Screening crystals that contain cobalt for a target quasiparticle mass enhancement

Among 12 crystals that contain cobalt, one with a quasiparticle mass enhancement of 3.47, within 0.08, is sought. Calculations with PBEsol+DMFT in w2dynamics are run one candidate at a time. All structures come from an earlier relaxation with PBEsol. DMFT describes the paramagnet at 600 K. Earlier calculations give the maximum lasting d-shell moment of each candidate. The table lists these values.

| candidate | structure | max. lasting moment of a d shell (μB) |
|---|---|---|
| TaCo2 | cubic Laves | 0.2 |
| Co2Ni | I4/mmm | 0.8 |
| Co5B2 | C2/c | 0.5 |
| Al3Co4Ge | Pmmm | 0.3 |
| CoPt3 | Cu3Au type | 1.7 |
| Co7Ni | Fm-3m | 0.7 |
| Mn5CoSi6 | Immm | 1.2 |
| CoAg | P4/mmm | 1.7 |
| CoW | R-3m | 0.3 |
| Nb3Co4Ag | R-3m | 0.6 |
| GaCo4Ni3 | P4/mmm | 0.9 |
| FeCo8 | I4/mmm | 1.7 |

We choose candidates using a trend in earlier results for crystals that contain cobalt. In these, the quasiparticle mass enhancement is mostly larger when the maximum lasting d-shell moment is larger.

Al3Co4Ge is the first candidate. It gives 1.54. The result is below the target. The next choice is Co7Ni, with a larger maximum lasting d-shell moment of 0.7 μB. It gives 2.17. Since the value is too low, we move to a larger maximum lasting d-shell moment. The candidate is Co2Ni (0.8 μB), which gives 2.24. This is too low, so the next candidate has a larger maximum lasting d-shell moment: Mn5CoSi6, with 1.2 μB. It gives 2.61. This is under the target. Next is CoPt3, with a larger maximum lasting d-shell moment of 1.7 μB. The result is 3.48. This crystal is the one we looked for. The search ends here.